Screening crystals of four elements by formation energy

Goal: among 14 crystals of four elements, find one with a formation energy of -0.660 eV/atom, within 0.100 eV/atom. Formation energy is calculated one candidate at a time with PBE in Quantum ESPRESSO.

Volume per atom of the candidates, from earlier calculations:

| candidate | volume per atom (Å³) |
|---|---|
| MgCd2SnO4 (Amm2) | 15.609 |
| ZrNbCN (P3m1) | 11.743 |
| V2PtP2Br2 (C2/m) | 19.022 |
| NbWMoSi6 (I4mm) | 14.003 |
| Ca2VRhO6 (P4/mmm) | 11.551 |
| InAg3Bi2O6 (C2/m) | 17.634 |
| CaHf2PbO6 (P4/mmm) | 14.172 |
| ScTaPd2Sn2 (R3m) | 20.922 |
| Na2InAuP2 (P-4m2) | 21.762 |
| ScGa2BiO6 (R3) | 11.807 |
| ZrHfTi2O8 (P2) | 13.060 |
| CaAlGaTe4 (I222) | 31.971 |
| BaLaGaO4 (I4mm) | 14.582 |
| YAlGa2N4 (Pm) | 13.028 |

For crystals of four elements, a larger volume per atom has mostly gone with a higher formation energy in earlier results. That trend steers the selection.

1. The first crystal calculated is CaHf2PbO6, with a formation energy of -2.880 eV/atom.
2. Result too low. Next candidate Na2InAuP2, volume per atom 21.762 Å³, larger than before. Result -0.233 eV/atom.
3. From a linear estimate, the target lies at a volume per atom of about 20.538 Å³. ScTaPd2Sn2 has 20.922 Å³ and yields -0.556 eV/atom.
4. The result is above target, so V2PtP2Br2, with a smaller volume per atom of 19.022 Å³, is next. It gives -0.613 eV/atom.

This crystal meets the target within tolerance. The search stops here.